We seek the biaxial strain in the (001) plane at which CeO2 (fluorite) has a minimum direct gap of 2.08 eV, within 0.01 eV. The calculations use PBEsol in VASP. We can run the calculation at -2, -1, 0, +1 and +2 %, and at no other setting.

The search begins at 0 %. This gives 2.05 eV. The value lies below the target. The direction is not yet known. So we try -1 %, which gives 2.08 eV. This is close enough. The search is complete after two runs.